### Progress on matching a set minimum direct gap among crystals of space group Cm

Using r2SCAN in VASP 6.6.1, we searched among 15 crystals of space group Cm for one whose minimum direct gap is 2.145 eV, allowing a deviation of 0.090 eV, and calculated the candidates one by one. Before these calculations, the crystal structures had been relaxed with PBEsol. We started from the known mean atomic mass of all candidates, given in the table below.

| candidate | mean atomic mass (u) |
|---|---|
| GaIn5As5P | 87 |
| Y3Al3In2N8 | 43 |
| Hg4Te2SeS | 146 |
| Al3Ga2InAs6 | 65 |
| Ge4Te2SeS | 82 |
| AlGa2InSb4 | 96 |
| Si5Ge7 | 54 |
| LiInMoO4 | 40 |
| Ba2SrTi3O9 | 43 |
| Al3GaS6 | 34 |
| Ge3TeSeS | 76 |
| AlGa2InAs4 | 73 |
| AlGaIn2Se6 | 80 |
| Al2InBN4 | 29 |
| AlGa2InP4 | 51 |

The selection was guided by the trend seen earlier for crystals of space group Cm, in which a higher mean atomic mass mostly comes with a smaller minimum direct gap.

We began with Al3Ga2InAs6 and obtained a minimum direct gap of 1.106 eV. As that fell short of the target, Al2InBN4 followed, a crystal with a lower mean atomic mass (29 u), and it gave 2.203 eV. This is the crystal that was sought, so the search ended here after two runs.